### Tuning Sr2TiSnO6 (Fm-3m) to a wanted density by varying the biaxial strain in the (001) plane

We want the biaxial strain in the (001) plane at which Sr2TiSnO6 (Fm-3m) has a density of 5.49 g/cm³, give or take 0.01 g/cm³. The runs below use SevenNet-l3i5 in SevenNet 0.13.0. You can't pick an arbitrary value here. Runs are possible only at -2, -1, 0, +1 and +2 %.

A first calculation at 0 % comes out at 5.56 g/cm³. The value so far is too high. Since stretching a crystal usually lowers its density, the next setting to try is +2 %, and that gives 5.41 g/cm³. From the last two results, a straight line hits the target at roughly +0.9 %. The nearest setting, +1 %, gives 5.49 g/cm³. That is within the tolerance, so the search stops here.